This search looked for the share of Sb replaced by P that brought the lattice parameter c of Al5Sb4As (Cm) to 17.6083 Å, within 0.0800 Å, using PBEsol calculations in GPAW 26.7.0. The settings open to the runs were limited to 0, 37.5, 62.5, 75 and 100 %.

A first run was made at 37.5 %, giving 17.0112 Å. The result lay below the target, and a second point was needed to find the direction. At 62.5 % the value was 16.6412 Å. Since the value had moved away from the target, the next setting was 0 %, in the other direction. It gave 17.6429 Å. Since this lay within the tolerance, the search was complete. By interpolation between the runs, the value would be exactly 17.6083 Å at about 2.1 %.